Which of 10 crystals that contain gallium has a band gap of 1.68 eV, within 0.10 eV? The band gap is calculated with LAK in VASP 6.6.1, one candidate at a time. The geometries used here were relaxed in advance with PBEsol.

The mean atomic mass of each candidate is known in advance, as the table shows:

```
candidate	mean atomic mass (u)
GaInAg2Te4 (I-4)	113.84
AlGa5As6 (Pmm2)	68.76
GaInSb2 (P3m1)	107.02
LaMnGa2 (P4/mmm)	83.32
GaIn3P4 (Amm2)	67.26
Al3GaO6 (R-3)	24.67
Ga5SbAs6 (Pmm2)	76.66
ZnGa2O4 (spinel)	38.40
Nb6AlGa (Pm-3)	81.77
GaAlAs2 (P3m1)	61.64
```

Past calculations on crystals that contain gallium point to a trend. A higher mean atomic mass mostly comes with a smaller band gap. This guides the choice of candidates. Starting with GaIn3P4, we get 1.50 eV. The result falls short. We turn to a crystal with a lower mean atomic mass: GaAlAs2, at 61.64 u. Its result is 1.73 eV. It lies within the tolerance, so this is the crystal that was sought. The search took two runs.